At which biaxial strain in the (0001) plane does ZnSe (R3m) reach a density of 5.006 g/cm³, within 0.005 g/cm³? We answer this with MACE-MPA-0 calculations in MACE 0.3.16. We can run at 0, +0.5, +1 and +1.5 % only.

Starting at 0 %, the calculation yields 5.043 g/cm³. It is known that stretching a crystal usually lowers its density. As the current value is too high, the search moves to +1 % and obtains 4.973 g/cm³. From a straight line through the two latest results, the target should lie near +0.53 %. The closest setting, +0.5 %, gives 5.008 g/cm³. This lies within the tolerance of the target, so the search ends after three runs.